## Searching crystals that contain scandium for a target band gap

Among 17 crystals that contain scandium, I search for a band gap of 5.1 eV within 0.3 eV, using HISS in the unnamed code for one candidate after another. Earlier calculations provide the volume per atom for each candidate, as follows.

```
candidate,structure,volume per atom (Å³)
ScAl3N4,Amm2,11.633
ScNbO4,P2/c,11.451
ScCo,CsCl type,14.770
Mg2Sc6C,Fm-3m,21.900
ScCu,CsCl type,17.418
Sc2Al4FeGe2,I4/mmm,16.676
ScZnCuSe3,Cm,24.020
YScO3,Pnma,12.120
GdYSc2O6,Pmn2_1,12.269
Sc2Ga4FeGe2,I4/mmm,16.809
Sc2TaN3O,Immm,12.417
ScN,P4_2/mnm,14.706
Sc3N2,R-3m,14.098
Sc3AlN4,Amm2,13.688
GdScO3,Pnma,12.416
ScVO4,I4_1/amd,11.533
ScGaO3,R-3c,10.138
```

My choice was guided by earlier results for crystals that contain scandium. In these, a larger volume per atom mostly comes with a smaller band gap.

The first candidate is ScCu, with a band gap of 0.0 eV.

The last result falls short, so I turn to ScNbO4, whose volume per atom of 11.451 Å³ is smaller. This gives 6.1 eV.

A linear estimate from the last two results points to a volume per atom near 12.429 Å³. The closest remaining candidate is Sc2TaN3O, at 12.417 Å³, which gives 1.5 eV.

A linear estimate gives a volume per atom of about 11.661 Å³. The nearest remaining candidate is ScAl3N4 with 11.633 Å³, and its result is 5.1 eV.

So this crystal is the one I was looking for, found after four runs.